This section looks for a band gap of 0.96 eV, to within 0.09 eV, among 10 films that contain aluminium. The band gap of each candidate is computed separately with PBEsol in GPAW 26.7.0.

For each candidate, the mean nearest-neighbour distance from earlier calculations is given in the table.

| candidate | crystal structure | film | mean nearest-neighbour distance (Å) |
|---|---|---|---|
| Al4Ni3(001) | C2/m | 4.5 Å | 2.38 |
| Al6Cu(100) | C2/m | 5.6 Å | 2.70 |
| Al6SeC3S2(10-10) | P31m | 15.5 Å | 2.03 |
| Al2O3(001) | C2/m | 5.5 Å | 1.76 |
| GaAlAs2(11-20) | – | 8 Å, As at the surface | 2.44 |
| AlCuAg2(010) | Cm | 5.9 Å | 2.52 |
| MgSc2Al(110) | Heusler | 4.9 Å | 2.93 |
| LiAlS2(11-20) | P3m1 | 9.4 Å | 2.23 |
| AlAs(110) | zinc blende | 18.2 Å | 2.45 |
| Al4GaAs5(010) | Cm | 4.0 Å | 2.40 |

Earlier results for films that contain aluminium show that those with a larger mean nearest-neighbour distance mostly have a smaller band gap. This trend guides the choice of candidates. For the first candidate, Al2O3(001), the band gap comes out as 3.01 eV. This is too high, so a crystal with a larger mean nearest-neighbour distance is next: Al4GaAs5(010), with a mean nearest-neighbour distance of 2.40 Å. It gives 1.78 eV. From a straight line through the two latest results, the target corresponds to a mean nearest-neighbour distance of roughly 2.83 Å. Among the remaining crystals, MgSc2Al(110) (2.93 Å) is closest. Its result is 0.00 eV. Joining the last two results by a straight line gives about 2.64 Å as the mean nearest-neighbour distance for the target. Al6Cu(100), with 2.70 Å, is nearest among those left and gives 0.00 eV. The result falls short of the target. The next candidate therefore has a smaller mean nearest-neighbour distance: GaAlAs2(11-20) (2.44 Å), which gives 0.99 eV. This result lies within the tolerance, so this crystal is the one looked for.